## Adjusting shear strain between [010] and [001] to reach a chosen mean nearest-neighbour distance in TaNb5As3P3 (Cm)

For TaNb5As3P3 (Cm), the mean nearest-neighbour distance depends on the shear strain between [010] and [001]. Runs with PET-OMat-S in UPET 0.3.1 find the shear strain between [010] and [001] that gives 2.5557 Å, within 0.0010 Å. The available settings are 0, +1.2, +2.4 and +3.6 %. No other setting can be run.

At 0 %, the first run gives 2.5705 Å. The first run used a setting at one end of the range. Its value was too high. Only settings on one side remain. The next run uses +1.2 %. It gives 2.5658 Å. A straight line through the last two runs reaches the target at about +3.8 %. The nearest available setting is +3.6 %. It gives 2.5440 Å. From the last two runs, a straight line puts the target at about +2.3 %. At +2.4 %, the closest setting, the run gives 2.5554 Å. The target 2.5557 Å is met within the tolerance. The search ends here.